This section reports on a search for the biaxial strain in the (001) plane at which Ba2NbFeO6 (P4/mmm) attains a volume per atom of 12.74 Å³, with a tolerance of 0.04 Å³. All runs use PBEsol in GPAW. The available settings are limited to -3, -1.5, 0, +1.5 and +3 %, and calculations at intermediate values are not possible.

The initial run was made at 0 % and produced 13.13 Å³. It is established that stretching a crystal usually gives it more volume. Given that the value so far is too high, the next setting to examine is -1.5 %, and its result is 12.94 Å³. A straight line through the last two runs reaches the target at about -3.1 %. The nearest available setting is -3 %, which gave 12.77 Å³. This value agrees with the target of 12.74 Å³ within the tolerance, and the search ends here.